The task is to pick out, from 12 crystals that contain manganese, one that has a maximum atomic spin moment of 3.02 μB within 0.07 μB. We calculate the maximum atomic spin moment for a single candidate at a time with WC, run in Quantum ESPRESSO 7.5. Earlier calculations have already provided the mean nearest-neighbour distance for every candidate, as shown in the table below.

| candidate | structure | mean nearest-neighbour distance (Å) |
|---|---|---|
| MnPt | CsCl type | 2.6692 |
| MnPdSb | half-Heusler | 2.6576 |
| MnNiSb | half-Heusler | 2.5239 |
| MnNi | CsCl type | 2.4878 |
| MnNi3 | Cu3Au type | 2.4821 |
| MnAl | CsCl type | 2.5258 |
| MnNi2Sn | Heusler | 2.5900 |
| MnZn | CsCl type | 2.5459 |
| MnAu | CsCl type | 2.7417 |
| MnCoNiRu | Pmmm | 2.5067 |
| MnCoRuSi | F-43m | 2.4851 |
| MnCuSb | half-Heusler | 2.5929 |

To choose among the candidates, we rely on earlier results for crystals that contain manganese. In those, a larger mean nearest-neighbour distance has mostly been accompanied by a larger maximum atomic spin moment.

Our first choice is MnCuSb. Its maximum atomic spin moment turns out to be 3.84 μB. The result is too high. Following our rule, we turn to MnNi, which has a smaller mean nearest-neighbour distance of 2.4878 Å, and obtain 3.36 μB. Since the result is too high, the next candidate should have a smaller mean nearest-neighbour distance. MnNi3, at 2.4821 Å, gives 3.02 μB. This crystal therefore meets the target of 3.02 μB within the tolerance, and the search stops after three runs.